## The biaxial strain in the (001) plane at which Sr2SiCN4 (C2/m) attains a given band gap

Calculations with HSE06@PBE in GPAW serve to find the biaxial strain in the (001) plane at which the band gap of Sr2SiCN4 (C2/m) equals 2.55 eV within 0.02 eV. The geometries come from an earlier relaxation with PBEsol. No settings other than -2.4, -1.6, -0.8 and 0 % were accessible to the calculations.

The search starts at 0 %, which gives 2.66 eV.

The first run, at the extreme end of the available settings, gives a value above the target, so only the settings on one side remain. The next is -0.8 %, which gives 2.56 eV.

With this value inside the tolerance, no further runs are needed.